The task was to find a crystal with an energy above the bulk of 0.821 J/m², within 0.010 J/m², among 9 sheets that contain tellurium. Calculations used PBEsol+D3(BJ) in SIESTA 5.4.2, one crystal after another.

Each candidate had a layer spacing from previous calculations. These values are listed below.

```json
[
  {"candidate": "Bi3SbTe6", "form": "2 layers", "layer spacing (Å)": 9.96},
  {"candidate": "In4TeSe2S", "form": "2 layers", "layer spacing (Å)": 8.29},
  {"candidate": "HgPbTeSe", "form": "2 layers", "layer spacing (Å)": 8.13},
  {"candidate": "BiSbTe2Se", "form": "3 layers", "layer spacing (Å)": 9.63},
  {"candidate": "BiSbTe3", "form": "3 layers", "layer spacing (Å)": 9.90},
  {"candidate": "Sb2As2Te5Se", "form": "2 layers", "layer spacing (Å)": 9.57},
  {"candidate": "InTe", "form": "2 layers", "layer spacing (Å)": 8.52},
  {"candidate": "Ga2In2TeSe3", "form": "2 layers", "layer spacing (Å)": 8.15},
  {"candidate": "Bi2Te3", "form": "2 layers", "layer spacing (Å)": 9.98}
]
```

Among sheets that contain tellurium, a larger layer spacing had mostly gone with a higher energy above the bulk in earlier results. We used this to choose.

The first candidate was In4TeSe2S. Its energy above the bulk came out as 0.488 J/m². That was too low. So a crystal with a larger layer spacing came next: Bi3SbTe6, with 9.96 Å. It gave 0.819 J/m². That result lay within the tolerance. This was the crystal looked for, found after two runs.